The question is at which volume per atom the pressure of Mn (bcc) reaches −22 GPa, within 2 GPa. It is answered by BLYP calculations in VASP. The runs are restricted to 10.315, 11.211, 12.108 and 12.556 Å³.

At 10.315 Å³, a value of 25 GPa is found in the first run. Because a smaller volume means a higher pressure, a value that is too high indicates on which side the next setting should lie. The setting 12.108 Å³ was taken and yielded −16 GPa. About 12.37 Å³ is obtained as a linear estimate from the last two runs. 12.556 Å³ is the nearest setting available, and −21 GPa is found there. −21 GPa at 12.556 Å³ is within the tolerance, so the target is met.